### Target quasiparticle mass enhancement for Co2NiPt (Amm2): a search over biaxial strain in the (100) plane

The aim of this search is to find the biaxial strain in the (100) plane at which the quasiparticle mass enhancement of Co2NiPt (Amm2) reaches 2.302, within 0.010. Each setting is checked by a calculation with PBEsol+DMFT in w2dynamics. The structures used here were relaxed beforehand with PBEsol, a separate method from the one used for the properties. DMFT describes the paramagnet at 600 K. Runs are possible only at the following settings: -4.5, -3, -1.5 and 0 %.

Starting at 0 %, the workflow obtains 2.377. With the starting setting at the edge of what is available and its result above the target, the search can only proceed in one direction. It moves to −3 %, where the calculation returns 2.201. A straight line through the last two runs reaches the target at about −1.3 %. The nearest available setting is −1.5 %, which gives 2.301. The result is within the tolerance, so the workflow accepts it and stops the search.